We look for a crystal with a mean nearest-neighbour distance of 3.072 Å within 0.030 Å among 10 crystals of space group Cm. Each candidate gets its own LDA calculation in SIESTA.

Each candidate comes with a known mean atomic mass, listed below.

| candidate | mean atomic mass (u) |
|---|---|
| In3SbAs2 | 102.68 |
| In2IBr | 109.11 |
| Cr2CuAgSe4 | 73.91 |
| Ta3NbN4O4 | 62.98 |
| GaInTeSe | 97.78 |
| Cd3Te2S | 104.08 |
| NbW2CN2 | 83.44 |
| Ti4Pb2ClO9F | 47.31 |
| Al3BN4 | 18.47 |
| Al3Ga2InN6 | 34.94 |

Earlier results on crystals of space group Cm guide the search. In that group, crystals whose mean atomic mass is higher mostly have a larger mean nearest-neighbour distance. The search begins with Ti4Pb2ClO9F and obtains 1.994 Å. Too low, so we turn to a higher mean atomic mass and pick In2IBr (109.11 u). The result is 3.086 Å. With 3.086 Å, In2IBr answers the question after two runs.